Here we search 11 crystals of four elements for one with a shear modulus of 69.33 GPa, with a tolerance of 4.00 GPa. Each step is a PET-MAD-S 1.6 calculation in UPET for a single candidate. From earlier calculations, we already know the volume per atom of each candidate. They are listed here.

| candidate | structure | volume per atom (Å³) |
|---|---|---|
| MgBe4Se4S | Imm2 | 18.22 |
| HfNb2MoN4 | Cm | 10.67 |
| ZrWMoN3 | Cmc2_1 | 10.82 |
| ScAlIn4N6 | Cm | 14.44 |
| GaInB2Sb4 | Cm | 24.38 |
| CuPdIr2B2 | Cc | 12.04 |
| Hf2SiGeO8 | C2/m | 10.50 |
| RbKTiCl6 | F-43m | 27.11 |
| Ca3Hf3Si2C2 | P-4m2 | 19.26 |
| Ti4AlBiC2 | P-6m2 | 14.96 |
| Hf2NbWO8 | P1 | 11.04 |

When we look at earlier results for crystals of four elements, a larger volume per atom tends to go with a lower shear modulus. That gives us a sensible way to choose.

Our first calculation is for HfNb2MoN4, with a result of 170.85 GPa.

We are above the target, so we go to GaInB2Sb4, whose volume per atom of 24.38 Å³ is larger. This gives 36.82 GPa.

A linear estimate from the last two results suggests a volume per atom of about 21.05 Å³. Among the crystals still left, Ca3Hf3Si2C2 is nearest, at 19.26 Å³. Its result is 68.36 GPa.

This is within the tolerance of the target, so this crystal is the one we were looking for.